## Searching crystals of space group P2/m for a chosen bulk modulus

This part looks for a crystal among 11 crystals of space group P2/m whose bulk modulus is 36.53 GPa, with a tolerance of 0.40 GPa. Candidates are calculated one after the other with rVV10, using the unnamed plane-wave code.

The table below lists the mean nearest-neighbour distance of each candidate, taken from earlier calculations.

```
candidate	mean nearest-neighbour distance (Å)
ZrPdS4	2.4924
HfPtSe4	2.6183
HfPtS4	2.4819
PtSnS4	2.4697
MoSnS4	2.4744
BiSbTe3	3.1138
HfPdS4	2.4849
Bi4Te4SeS	3.0890
GeSnI4	3.1006
TiPdS4	2.4451
ZrSnS4	2.5913
```

Earlier results for crystals of space group P2/m show that those with a larger mean nearest-neighbour distance mostly have a lower value of the bulk modulus. This was used to guide the choice of candidates.

ZrPdS4 is calculated first, with a result of 40.10 GPa.

The value is too high. The next choice is therefore ZrSnS4, which has a larger mean nearest-neighbour distance of 2.5913 Å, and its result is 36.74 GPa.

With this value inside the tolerance, this crystal is the one that was looked for.